This search varies the share of Al replaced by Ga for AlAs (zinc blende). The target is a mean nearest-neighbour distance of 2.4973 Å, give or take 0.0007 Å. The calculations use PBE in GPAW. The settings available for runs are 0, 25, 50, 75 and 100 %, and no others.

The first run, at 75 %, gives 2.4885 Å. This is too low. One run does not show which way to go. A second run at 25 % gives 2.4850 Å. Wrong direction. The next run goes to the other side, at 100 %, and yields 2.4975 Å. This result meets the target. The search stops after three runs.